The Debye temperature is to be calculated, candidate by candidate, for 12 crystals of three elements until one matches 257.64 K within 20.00 K. All runs use PET-MAD-S 1.6 in UPET.

Previous calculations provide the following values of mean nearest-neighbour distance for the candidates:

```
candidate	structure	mean nearest-neighbour distance (Å)
GaInBi2	R-3m	3.012
Cs3KCl4	Pm-3m	3.433
In4PN3	P-43m	2.236
ScTaH2	Pmmm	1.925
TaNb2C3	P-3m1	2.236
In4Se5S	P1	2.557
Mg8SiGe3	Pm-3m	2.748
ScZn3B	Pm-3m	2.258
Ba3CdF8	Pm-3m	2.492
BaLiH3	cubic perovskite	2.159
TiSiC2	P6_3mc	1.917
K2PtCl6	Fm-3m	2.586
```

The choice of the next candidate follows a trend seen in earlier results for crystals of three elements: a larger mean nearest-neighbour distance mostly accompanies a lower Debye temperature.

1. We start with K2PtCl6, which gives 175.88 K.
2. The result falls short of the target. We turn to Ba3CdF8, whose mean nearest-neighbour distance is smaller at 2.492 Å, and obtain 259.83 K.

This is the crystal sought, and the search ends after two runs.